### Finding a crystal with a target band gap among crystals of three elements

We searched 13 crystals of three elements for one with a band gap of 1.839 eV, to within 0.100 eV. Candidates were calculated one after the other with LDA in SIESTA.

From earlier calculations, the formation energy of each candidate is known. We list these values here.

```json
[
  {"candidate": "KTaO3 (Pnma)", "formation energy (eV/atom)": -2.8765},
  {"candidate": "Pd4SiGe (P4/mmm)", "formation energy (eV/atom)": -0.5053},
  {"candidate": "ZnAl2S4 (spinel)", "formation energy (eV/atom)": -1.2236},
  {"candidate": "MoPN3 (Amm2)", "formation energy (eV/atom)": -0.8028},
  {"candidate": "BaSb2O6 (P-31m)", "formation energy (eV/atom)": -2.0886},
  {"candidate": "Al2CoCu (Cmme)", "formation energy (eV/atom)": -0.4620},
  {"candidate": "ZrMo2N3 (P6_322)", "formation energy (eV/atom)": -1.3810},
  {"candidate": "CdPbS2 (P3m1)", "formation energy (eV/atom)": -0.5012},
  {"candidate": "Zr3GeO8 (Amm2)", "formation energy (eV/atom)": -3.4177},
  {"candidate": "CaSnO2 (Pmma)", "formation energy (eV/atom)": -2.3928},
  {"candidate": "TaNO (P2_1/c)", "formation energy (eV/atom)": -2.5198},
  {"candidate": "Cu4WO4 (I4/mmm)", "formation energy (eV/atom)": -1.0059},
  {"candidate": "K2BaS2 (P-3m1)", "formation energy (eV/atom)": -1.7405}
]
```

The choice is guided by earlier results for crystals of three elements: those with a higher formation energy mostly have a smaller band gap. For the first candidate, CaSnO2, the calculation yields a band gap of 0.632 eV. The value lies below the target. A crystal with a lower formation energy is therefore next: KTaO3, whose formation energy is -2.8765 eV/atom. It gives 1.814 eV. This crystal therefore meets the requirement, and no further candidates need to be calculated.